Mean nearest-neighbour distance among crystals of space group P-43m

Exercise: which of 13 crystals of space group P-43m has a mean nearest-neighbour distance of 2.7167 Å, within 0.0300 Å? The mean nearest-neighbour distance is calculated one candidate at a time with SevenNet-l3i5 in SevenNet. The table lists the known mean atomic mass of every candidate.

| candidate | mean atomic mass (u) |
|---|---|
| Zr3HfSe8 | 90 |
| MnCoS | 49 |
| GaAl3N4 | 26 |
| Y3GaN4 | 49 |
| Al5Ga3Au4 | 94 |
| MgZn3Te4 | 91 |
| Mn3BeSe4 | 61 |
| Ga4AsP3 | 56 |
| Si3C5 | 18 |
| Al4As3N | 43 |
| Al7GaAu4 | 87 |
| MgZn3O4 | 36 |
| ZnCd3S4 | 66 |

Among crystals of space group P-43m, a higher mean atomic mass mostly goes with a larger mean nearest-neighbour distance, according to earlier results. The search uses this rule.

For GaAl3N4, the first candidate, the calculation gives 1.9125 Å. The result falls short of the target. We therefore choose Zr3HfSe8, whose mean atomic mass is higher (90 u), and obtain 2.7171 Å. The search therefore ends with this crystal.